Tuning the volume per atom of SiGe3 (R-3m) by biaxial strain in the (0001) plane

Search for the biaxial strain in the (0001) plane that brings the volume per atom of SiGe3 (R-3m) to 23.00 Å³, within 0.05 Å³. The values are calculated with Tersoff in LAMMPS 22 Jul 2025. Runs can be made only at 0, +1, +2 and +3 %. Settings in between cannot be run.

The search begins at 0 %, with a result of 21.93 Å³. Because stretching a crystal usually gives it more volume and the current value is too low, the next setting to try is +1 %. This yields 22.28 Å³. A straight line through the last two runs reaches the target at about +3.1 %. The nearest available setting is +3 %. It gives 23.00 Å³. The result is close enough to the target 23.00 Å³. No further run is needed.